At which pressure does the minimum direct gap of Ge3SnSe3S (Pm) come to 0.779 eV, within 0.008 eV? The question is addressed by calculations with rev-vdW-DF2, carried out in VASP 6.6.1. Because the runs were restricted to 0, 1, 2 and 4 GPa, intermediate settings are not considered here.

The first run, at 1 GPa, gives 0.819 eV. The value is too high. Since one run alone does not indicate the direction, a second calculation follows at 2 GPa, yielding 0.775 eV. This lies within the tolerance, and the search ends.